The target is an in-plane stress of -3.1 GPa for RuSb2 (Pnnm), with a tolerance of 0.7 GPa. The biaxial strain in the (001) plane is varied, and each setting is calculated with TPSS in VASP. Only the values -2, -1, +1 and +2 % can be sampled in the calculations.

A first run at -2 % yields -7.1 GPa.

The value so far is too low. We know that more stretching needs more tensile stress. The next run therefore used -1 %. It gave -3.4 GPa. The value is within the tolerance. No further runs are needed. The search took two runs.